Going through crystals of space group P4/mmm that contain oxygen for one with the wanted Young's modulus

We want a crystal with a Young's modulus of 67.49 GPa, within 9.00 GPa, from a list of 12 crystals of space group P4/mmm that contain oxygen. Method: MACE-MPA-0+D3(BJ), program: MACE, one candidate per run. Earlier calculations give the formation energy for all candidates, collected in this table.

```
candidate    formation energy (eV/atom)
CsZr2BiO6                       −2.6472
Ca2ZrPbO6                       −2.4920
BaSrZrSnO6                      −2.9579
Ti2SnPbO6                       −2.4541
SrZrAl2O6                       −3.1582
BaSrTeO                         −1.8318
KLaHfSnO6                       −2.9627
Ba2YNbO6                        −3.2147
SrLi2TaNbO7                     −2.9136
BaCaSn2O6                       −2.4082
CaZrAl2O6                       −3.1475
Sr2ZrPbO6                       −2.6465
```

For crystals of space group P4/mmm that contain oxygen, past results show formation energy and Young's modulus mostly moving in opposite directions: a higher formation energy, a lower Young's modulus. That steers the search.

We started with CaZrAl2O6. Its Young's modulus comes out at 335.74 GPa. The last result is above the target, so the search moves to a higher formation energy. BaSrTeO, with −1.8318 eV/atom, gives 67.64 GPa. This is the crystal we were looking for, found after two runs.